Calculations with r2SCAN in VASP 6.6.1 were used to find the biaxial strain in the (001) plane at which Al2In2PN3 (Pmm2) attains a mean nearest-neighbour distance of 2.053 Å, within 0.001 Å. No settings other than 0, +0.75, +1.5 and +2.25 % can be used in the calculations.

The first run, at +2.25 %, gave 2.063 Å. The result up to this point was too high. This, together with the fact that stretching a crystal usually moves its atoms apart, led to +1.5 % being calculated next, and 2.058 Å was obtained. By a linear estimate, the target is reached at about +0.75 %. The run at the nearest setting, +0.75 %, yielded 2.054 Å. This result is within the tolerance, so the search was concluded.